Tuning the minimum optical phonon frequency of PtW (P4/mmm) by strain along [110] under uniaxial stress

The question is which strain along [110] under uniaxial stress gives PtW (P4/mmm) a minimum optical phonon frequency of 99.8 cm⁻¹, within 1.0 cm⁻¹. Runs at several settings with PBE in GPAW answer it. For reference, the available settings are -4.5, -3, -1.5 and 0 %, and no others.

Starting at -3 %, the calculation gives 92.6 cm⁻¹. With the value too low and only one point so far, we add a run at -4.5 %, which gives 83.8 cm⁻¹. A linear estimate based on the two most recent runs points to about -1.8 %. Running at the nearest setting, -1.5 %, gives 99.6 cm⁻¹. The value is now close enough to 99.8 cm⁻¹, and the search ends after three runs.